Searching among crystals of space group R3m for a crystal with a chosen mean nearest-neighbour distance

Target for this search: a mean nearest-neighbour distance of 1.6404 Å, within 0.0300 Å, among 12 crystals of space group R3m. Candidates are calculated in turn with PBEsol in VASP 6.6.1.

Known values of mean atomic mass for the candidates are collected below.

```
candidate   mean atomic mass (u)
NbVCN                       42.5
RbLiTaNbO6                  46.2
Ti4TaC2N3                   43.8
Al2Ga3P5                    41.8
B5P2N3                      15.8
YBiTeSe                    126.1
GePbSeS                     97.7
Na2Ti3Cl8                   36.4
NaGdSeS                     72.8
ZnCdTe2                    108.2
InSbSe3                     94.7
InAgS2                      71.7
```

Earlier results for crystals of space group R3m show that those with a higher mean atomic mass mostly have a larger mean nearest-neighbour distance. This guides the choice among the candidates.

Starting with InAgS2, the calculation gives 2.4992 Å. Since the result is above the target, B5P2N3 is chosen next for its lower mean atomic mass of 15.8 u. Its result is 1.6452 Å. That matches 1.6404 Å closely enough, so the search stops after two runs.